Here 9 crystals of four elements are screened for a longitudinal speed of sound of 5.6 km/s, within 0.1 km/s. The longitudinal speed of sound of each candidate is computed separately with MACE-MPA-0+D3(BJ) in MACE.

Earlier calculations give the volume per atom of every candidate. These values are collected in the table below.

| candidate | structure | volume per atom (Å³) |
|---|---|---|
| La2ScAlO6 | R-3 | 12.0 |
| K2LaLuTe4 | C2/m | 35.3 |
| Mg2Pb3SeS4 | R3m | 22.9 |
| SrCaPCl | P4/mmm | 26.5 |
| BaSrSO | P4/mmm | 24.7 |
| Mg2ZnCdO4 | P3m1 | 13.0 |
| Y2Sc2AlN5 | C2/m | 12.0 |
| Hg2GeSnP4 | I-4 | 23.6 |
| La2TaNbO8 | P2 | 13.8 |

Within crystals of four elements, earlier results show a trend. Those whose volume per atom is larger mostly have a longitudinal speed of sound that is lower. This trend guides which candidate is taken next.

Beginning with SrCaPCl, the calculated longitudinal speed of sound is 5.4 km/s. A result that is too low calls for a smaller volume per atom. The candidate BaSrSO has 24.7 Å³. It yields 4.6 km/s. Contrary to expectation, BaSrSO lies further from the target. This shows that the volume per atom alone does not decide the outcome. Since the result is too low, Mg2Pb3SeS4 is chosen next for its smaller volume per atom of 22.9 Å³. It yields 4.0 km/s. The result for Mg2Pb3SeS4 moved away from the target, against the rule of thumb. The volume per atom is therefore not all that counts. Being below the target, this calls for a candidate with a smaller volume per atom. La2TaNbO8, at 13.8 Å³, gives 5.6 km/s. This value is within the tolerance. The search thus ends after four runs with this crystal.